Of 9 crystals that contain germanium, which reaches a band gap of 0.481 eV, within 0.100 eV? Calculations with RPBE+D3 in VASP 6.6.1 answer this, one candidate at a time. All calculations used structures relaxed earlier with PBEsol. The following table gives the known mean atomic mass of each candidate.

\begin{tabular}{lrr}
\hline
candidate & structure & mean atomic mass (u) \\
\hline
Si3Ge3N8 & C2 & 29.6 \\
Mg2SiGeN4 & Pc & 25.7 \\
In2SiGeO7 & Cm & 40.2 \\
Mg4Si2GeSnN8 & P1 & 28.5 \\
Sr2Ca2GeSn & Pmn2\_1 & 74.5 \\
Si3GeC2 & Imm2 & 30.2 \\
Ge3Sn & R3m & 84.1 \\
GeSnO4 & P-42\_1m & 42.6 \\
Sr4Ca4GeSn3 & Pm & 78.3 \\
\hline
\end{tabular}

The choice is guided by earlier results for crystals that contain germanium: a higher mean atomic mass usually comes with a smaller band gap.

For Si3Ge3N8, the first candidate, the band gap is 3.029 eV. The value lies above the target, so Sr2Ca2GeSn is chosen for its higher mean atomic mass, 74.5 u. It yields 0.363 eV. The value lies below the target, so GeSnO4 is chosen for its lower mean atomic mass, 42.6 u. It yields 1.141 eV. No crystal met the search. The wanted mean atomic mass, inferred from the results and the rule guiding the search, lies between 42.6 u and 74.5 u. No remaining candidate has a value in that range. The result nearest to it was Sr2Ca2GeSn's, 0.363 eV.